Target volume per atom of SrTiO3 (cubic perovskite): scan over biaxial strain in the (111) plane

The volume per atom of SrTiO3 (cubic perovskite) was to be brought to 11.828 Å³, within 0.040 Å³, by choice of the biaxial strain in the (111) plane. The runs used PBE in CP2K. Only the settings -4.5, -3, -1.5 and 0 % were available for the runs.

The search began at 0 %, which gave 12.310 Å³. The value so far was too high. Since stretching a crystal usually gives it more volume, the next run used −3 %, which gave 11.807 Å³. The value lay within the tolerance, which ended the search.